## Finding the right share of N replaced by P for the density of states near the Fermi level of GaN (rock salt)

Our aim was to tune the share of N replaced by P until the density of states near the Fermi level of GaN (rock salt) came within 0.007 states/eV per atom of 0.452 states/eV per atom. All runs were done in FLEUR with PBEsol. All crystal structures come from an earlier relaxation with r2SCAN. The calculations could be done at 25, 50, 75 and 100 % only.

The run at 100 % comes out at 0.474 states/eV per atom. The value from the first run, at the extreme setting, was too high. With only one direction left to go, we moved on to 75 %. This run gave 0.456 states/eV per atom. This is close enough to 0.452 states/eV per atom, and we are done after two runs.